# Search over biaxial strain in the (010) plane for a target effective hole mass of Zn2As2O7 (C2/m)

This search looks for the biaxial strain in the (010) plane that gives Zn2As2O7 (C2/m) an effective hole mass of 1.62 mₑ ± 0.01 mₑ. The runs are made with r2SCAN in VASP 6.6.1. The available settings are limited to -2, -1, 0, +1 and +2 %.

A first calculation at +2 % yields 1.53 mₑ. The first run used an end setting. Its result is too low. So the remaining candidates all lie on one side. The run at 0 % comes next. It yields 1.58 mₑ. A straight line through the last two runs reaches the target near -1.6 %. The nearest available setting is -2 %, which gives 1.65 mₑ. The linear estimate from the last two runs is about -1.1 %. The next run uses the nearest available setting, -1 %, and gives 1.62 mₑ. The result is close enough to the target. No further runs are needed.